The question is which pressure gives Ge (Ia-3) a change in volume per atom of −6.56 %, allowing 0.20 %. It is settled by SevenNet-0 calculations in SevenNet 0.13.0. Calculations are available only at the following settings: 1, 2, 3 and 4 GPa.

The first run, at 1 GPa, gives −1.96 %. Too high a value at the very first setting, which lies at one end of the range, leaves settings on one side only. Of these, 2 GPa is tried next and gives −3.69 %. Drawing a straight line through the two latest results puts the target near 3.7 GPa. At 4 GPa, the nearest setting, the result is −6.56 %. The search is complete after three runs, since the result lies within the tolerance.